Search over shear strain between [001] and [100] for a target minimum direct gap in Zn4CdSe4S (Imm2)

At which shear strain between [001] and [100] does the minimum direct gap of Zn4CdSe4S (Imm2) come to 1.052 eV, to within 0.005 eV? Calculations with PBEsol in VASP 6.6.1 are used to answer this. Calculations are available only at the following settings: 0, +1.2, +2.4 and +3.6 %.

At 0 %, the initial calculation yields 1.151 eV.
At the extreme setting used first, the value was too high. This leaves only the settings on one side to be tried. The run at +1.2 % gives 1.127 eV.
The last step moved the value in the right direction but not far enough, so the next run is made further on, at +3.6 %. It gives 1.055 eV.
This value meets the target of 1.052 eV within the tolerance, which concludes the search.